## Which of the crystals of space group R-3m has the wanted volume per atom

I looked for a volume per atom of 9.5 Å³, within 0.6 Å³, among 8 crystals of space group R-3m. Each candidate was calculated in turn, using LDA in SIESTA.

The table lists the mean atomic mass of each candidate. These values were known beforehand.

\begin{tabular}{lr}
\hline
candidate & mean atomic mass (u) \\
\hline
Ga2Te3 & 104.4 \\
Pt3Te4 & 156.5 \\
RuMoN2 & 56.3 \\
Sn4Te3Se & 117.1 \\
AgAuO2 & 84.2 \\
Ga2HgSe2 & 99.6 \\
BaTl2O2 & 115.6 \\
NiCu & 61.1 \\
\hline
\end{tabular}

Earlier results help here. For crystals of space group R-3m, those with a higher mean atomic mass mostly show a larger volume per atom. So the mean atomic mass guides the search.

First up was NiCu. The result was 10.4 Å³. The value was too high, so the next candidate needed a lower mean atomic mass. RuMoN2 has 56.3 u. Its result was 9.6 Å³. That matches 9.5 Å³ within the tolerance. This is the one. It took two runs.